I need the biaxial strain in the (110) plane at which GaN (zinc blende) has a strain normal to the plane of -0.71 %, with a tolerance of 0.10 %. To find it I ran PBEsol calculations in VASP at several settings. Runs are available only at -2.4, -1.2, +1.2 and +2.4 %.

The first run, at -2.4 %, gives 1.49 %.

It is known that a crystal that is stretched in a plane usually gets thinner across it. The value I have is too high, so I stepped to +1.2 % on the appropriate side and obtained -0.64 %. This value is acceptable, and I stopped the search.